Search over 17 crystals that contain indium for a band gap of 3.18 eV, within 0.10 eV. One HSE06 calculation per candidate, run in VASP 6.6.1. The calculations used structures previously relaxed with PBE. Already available for all candidates is the mean atomic mass:

| candidate | structure | mean atomic mass (u) |
|---|---|---|
| GaIn3As2P2 | P-4m2 | 78.25 |
| AlGaIn4As6 | C222 | 83.79 |
| GaIn2P3 | Imm2 | 65.38 |
| In2BiSb | R3m | 140.09 |
| Al4InP5 | R3m | 37.76 |
| Al2GaInAsP3 | Ima2 | 50.79 |
| InAgO2 | R-3m | 63.67 |
| NaMn2InS4 | I-42m | 46.99 |
| YAlGa3In3N8 | Pm | 48.85 |
| YSc2AlIn2N6 | Cm | 43.29 |
| Al2GaInN4 | P-42m | 36.82 |
| AlIn3O6 | R3 | 46.74 |
| CeIn2PbO6 | R32 | 67.30 |
| Ga2InSb2As | I-4m2 | 95.45 |
| Al2GaInO6 | R3 | 33.45 |
| Ga2In2SbP3 | R3m | 72.97 |
| Ga2InSbAs2 | P3m1 | 87.64 |

In earlier results for crystals that contain indium, mean atomic mass and band gap mostly move in opposite directions: a higher mean atomic mass goes with a smaller band gap. The next candidate is chosen on that basis. The first candidate is Ga2In2SbP3. Its band gap comes out as 0.32 eV. The result is too low. Moving to a lower mean atomic mass, Al2GaInO6 at 33.45 u gives 4.69 eV. A straight line through the last two results puts the target at a mean atomic mass of about 47.11 u. Nearest remaining: NaMn2InS4 (46.99 u), which gives 3.19 eV. That is within the tolerance around the target of 3.18 eV, so this crystal is the answer. The search took three runs.